## Setting the density of Si2GeSn (P-4m2) by way of the biaxial strain in the (110) plane

The question is at what biaxial strain in the (110) plane the density of Si2GeSn (P-4m2) equals 4.227 g/cm³, give or take 0.005 g/cm³. Each run is an r2SCAN calculation in VASP 6.6.1. The available settings are -1, -0.5, 0, +0.5 and +1 %, and no others.

Run one is at 0 % and yields 4.254 g/cm³.

The value so far is too high. Since stretching a crystal usually lowers its density, the next setting to try is +0.5 %. It gives 4.228 g/cm³. Good enough. The search is finished.